### Screening of crystals of space group Pnma that contain selenium for a target mean nearest-neighbour distance

The aim was to identify, among 13 crystals of space group Pnma that contain selenium, a crystal whose mean nearest-neighbour distance equals 2.30 Å to within 0.02 Å. Calculations at the LDA level were run with CP2K for one candidate at a time.

The table below gives the previously known mean atomic mass of each candidate.

\begin{tabular}{lr}
\hline
candidate & mean atomic mass (u) \\
\hline
GaSbSe3 & 86 \\
FeSe & 67 \\
ScSbSe3 & 81 \\
As2Se3 & 77 \\
SbAsSe3 & 87 \\
BiSeBr & 123 \\
Bi2Se3 & 131 \\
CuPSe & 58 \\
InSe & 97 \\
TiSe & 63 \\
Sb2Se3 & 96 \\
In2Se3 & 93 \\
BiSbSe3 & 114 \\
\hline
\end{tabular}

For crystals of space group Pnma that contain selenium, it was found earlier that the mean nearest-neighbour distance is mostly larger where the mean atomic mass is higher. This trend is used in selecting candidates.

1. The first candidate was GaSbSe3, for which a mean nearest-neighbour distance of 2.45 Å was obtained.
2. A result above the target was obtained, so FeSe was selected, having a lower mean atomic mass of 67 u. The calculation gave 2.29 Å.

The target of 2.30 Å is thus met within the tolerance, and the search is concluded after two runs.